The goal is a mean nearest-neighbour distance of 1.9886 Å for TiNbW2O8 (Pmmm), within 0.0006 Å. We look for the strain along [010] under uniaxial stress that gives it. The runs use r2SCAN in GPAW. The catch is that runs exist for 0, +1, +2 and +3 % and for nothing in between.

First try: +3 %. That gives 1.9915 Å.

Right now we are too high. From physics, stretching a crystal usually moves its atoms apart. So the next run should use +2 %. That run gives 1.9886 Å. This is close enough to 1.9886 Å. We are done, after two runs.